Tuning the volume per atom of CdS (zinc blende) by strain along [110] under uniaxial stress

Target: a volume per atom of 24.708 Å³ for CdS (zinc blende), within 0.020 Å³. The setting varied is strain along [110] under uniaxial stress, and the volume per atom is calculated with PBEsol using Quantum ESPRESSO. Only the following settings can be checked: -2, -1, 0, +1 and +2 %.

Run 1 was made at +1 % and gave 24.887 Å³. At this stage the value is too high. Given that stretching a crystal usually gives it more volume, -1 % is the setting to try. It returns 24.753 Å³.

Drawing a straight line through the last two results puts the target near -1.7 %. At -2 %, the nearest setting available, the result is 24.677 Å³. Result of the search: no setting found. The target, 24.708 Å³, falls between the values for the neighbouring settings -2 % and -1 %, and neither is close enough. -2 % is nearer, at 24.677 Å³. Interpolating linearly, the target would be reached at about -1.6 %.